**Finding the strain along [110] under uniaxial stress at which Ti2N (rutile) reaches a target product of resistivity and mean free path**

We sought the strain along [110] under uniaxial stress at which the product of resistivity and mean free path of Ti2N (rutile) reaches 12.846 ×10⁻¹⁶ Ω m², within 0.020 ×10⁻¹⁶ Ω m², using PBEsol calculations in VASP. Within this study, runs can be made at 0, +0.8, +1.6 and +2.4 % and at no other setting.

Starting from +2.4 %, we obtain 13.033 ×10⁻¹⁶ Ω m².

+0.8 % was tried next, because the first run, made at the end of the range of settings, gave a value that was too high and left candidates on one side only. It gave 12.835 ×10⁻¹⁶ Ω m².

This lies within the tolerance, and the search for 12.846 ×10⁻¹⁶ Ω m² ended after two runs.

Exactly 12.846 ×10⁻¹⁶ Ω m² would follow at approximately +0.889 %, as interpolated between the runs.